### Which of the crystals that contain oxygen has the wanted net spin moment per atom

The goal is to find which of 16 crystals that contain oxygen has a net spin moment per atom of 0.997 μB, within 0.030 μB. The net spin moment per atom is calculated with PBEsol in VASP 6.6.1, one candidate at a time.

We begin with known values. The following table gives the density of states near the Fermi level of each candidate from earlier calculations.

```
candidate         structure  DOS within 0.2 eV of the Fermi level (states/eV per atom)
CdFeSO                  R3m                                                      0.703
SrFeCO2              P4/mmm                                                      0.370
VBiO3                  P4mm                                                      0.450
Sm2TeO2              I4/mmm                                                      3.036
BaCo3O4                Cmmm                                                      0.954
VMnS2O2                  Pm                                                      0.545
CaLaCo2O6             Fm-3m                                                      0.873
SmCuO3     cubic perovskite                                                      1.464
TiGaO3                  R3c                                                      0.561
NbFeSe2O2              Cmmm                                                      0.700
SrTiFe2O6               R32                                                      0.438
TiCu3O4                P2/m                                                      0.184
MoSnO4                 Cmmm                                                      0.332
TiNbSn2O6            P4/mmm                                                      0.268
Y2Co2S3O3             P-4m2                                                      0.646
TiV2RuO6                 R3                                                      0.482
```

We use a trend to guide the search. For crystals that contain oxygen, earlier results link a higher density of states near the Fermi level to a larger net spin moment per atom in most cases. I started with TiV2RuO6. The calculation gives 0.399 μB. The value lies below the target. A crystal with a higher density of states near the Fermi level is therefore next. This is SmCuO3, at 1.464 states/eV per atom. The result is 0.981 μB. The target of 0.997 μB is met within the tolerance. The search over crystals took two runs.